Which of 13 crystals that contain aluminium has a maximum zone-centre phonon frequency without LO shift of 312 cm⁻¹, within 10 cm⁻¹? I calculated the maximum zone-centre phonon frequency without LO shift for one candidate at a time, using PBE in VASP 6.6.1.

Each candidate's mean atomic mass is known beforehand and listed here.

| candidate | structure | mean atomic mass (u) |
|---|---|---|
| Al2Ga4As3P3 | P3m1 | 54.21 |
| NbAlCoNi | P4mm | 59.38 |
| Ba2TaAlO6 | P4/mmm | 57.86 |
| AlC | P6_3/mmc | 19.50 |
| ScAl2InN4 | P-42m | 33.72 |
| TiAl2Pt | Heusler | 74.23 |
| AlCo2Mo | P4/mmm | 60.20 |
| LaAl2 | cubic Laves | 64.29 |
| Al5GaP6 | P3m1 | 32.54 |
| Al5AgS8 | F-43m | 35.66 |
| La2ScAlO6 | P4/mmm | 44.58 |
| Al2CoRu | Heusler | 53.49 |
| AlPt | CsCl type | 111.03 |

In earlier results for crystals that contain aluminium, the maximum zone-centre phonon frequency without LO shift was mostly lower where the mean atomic mass was higher. I took this as the guide for the search. The search begins with Al2CoRu, whose maximum zone-centre phonon frequency without LO shift is 343 cm⁻¹. The value is too high, so a higher mean atomic mass is needed. Ba2TaAlO6, at 57.86 u, gives 666 cm⁻¹. Contrary to expectation from mean atomic mass, the result for Ba2TaAlO6 lies further from the target. The search continues with another candidate. Since the value is too high, the next choice is AlPt, whose mean atomic mass is higher at 111.03 u. The result is 210 cm⁻¹. That is too low, so the next candidate has a lower mean atomic mass: LaAl2, at 64.29 u. It gives 313 cm⁻¹. This is the crystal I was looking for, so the search ends here.